### Locating the target maximum zone-centre phonon frequency without LO shift in a screen of crystals that contain lithium

This report tracks a search among 13 crystals that contain lithium for a maximum zone-centre phonon frequency without LO shift of 864.91 cm⁻¹ within 20.00 cm⁻¹, using PBE in SIESTA 5.4.2, one candidate per run.

The table lists the mean nearest-neighbour distance of each candidate as obtained in earlier calculations.

| candidate | structure | mean nearest-neighbour distance (Å) |
|---|---|---|
| Na6LiCuS4 | C2/m | 2.520 |
| K2LiSb | Cmcm | 3.157 |
| LiNi6P4 | P-6m2 | 2.296 |
| LiAuSi2B2 | P-3m1 | 2.252 |
| LiPd2Ge | Heusler | 2.645 |
| Li2LaCd | Heusler | 3.116 |
| LiScF4 | R-3m | 2.120 |
| Li2CdPd | Heusler | 2.702 |
| Ca4Li2ZnCd | R-3m | 3.255 |
| Li2TaNbO6 | R-3 | 2.002 |
| Li2MgSn | P4/mmm | 2.951 |
| Li2AlGaO4 | C2/m | 2.004 |
| Li5As | R32 | 2.778 |

The choice is guided by earlier results for crystals that contain lithium: there, a larger mean nearest-neighbour distance mostly means a lower maximum zone-centre phonon frequency without LO shift.

The first calculation, for LiScF4, gives 489.69 cm⁻¹. The result is below the target, so the next candidate has a smaller mean nearest-neighbour distance. Li2TaNbO6, at 2.002 Å, gives 873.00 cm⁻¹. The target of 864.91 cm⁻¹ is met, and the search ends with this crystal.